Task: find the pressure that brings the lattice parameter c of Sc (hcp) to 5.0703 Å (tolerance 0.0070 Å). Method: PBE, program: VASP. The set of settings for which results can be obtained is limited to 0, 1.5, 3 and 4.5 GPa.

The search begins at 4.5 GPa, where the value is 5.0277 Å. The last result is too low, and pressure usually shortens the lattice parameters. Accordingly, 3 GPa is tried next. It yields 5.0694 Å. The tolerance is met, so no further run is needed.